Problem: determine the biaxial strain in the (001) plane that gives K3TaO8 (I-42m) a strain normal to the plane of -0.3 % ± 0.1 %. Method: r2SCAN, as run in the unnamed plane-wave code. For this question, the available settings are -1.5, -0.75, +0.75 and +1.5 % only.

Starting at -1.5 %, the calculation gives 1.1 %.

Result so far: too high. Physical basis for the next step: a crystal that is stretched in a plane usually gets thinner across it. Next setting: +0.75 %, giving -0.4 %.

The result lies within the tolerance of the target value, and the search stops after two runs.

By interpolation between the runs, the exact target of -0.3 % would lie at about +0.600 %.